Here we search for the biaxial strain in the (010) plane that gives Sr3ZrSn2O9 (Cmmm) a band gap of 2.725 eV, within 0.030 eV. Each run is a calculation with PBEsol in VASP 6.6.1. The available settings are -2, -1, 0, +1 and +2 %, and runs can only be done at these values.

The first run, at 0 %, gives 2.599 eV. Since the value is too low and we do not yet know which way to go, we add a run at +2 %, which gives 2.310 eV.

A straight line through the last two runs reaches the target at about -0.9 %. The nearest setting available is -1 %, and it gives 2.723 eV. We have hit the target of 2.725 eV closely enough, so no more runs are needed. In total the search took three runs.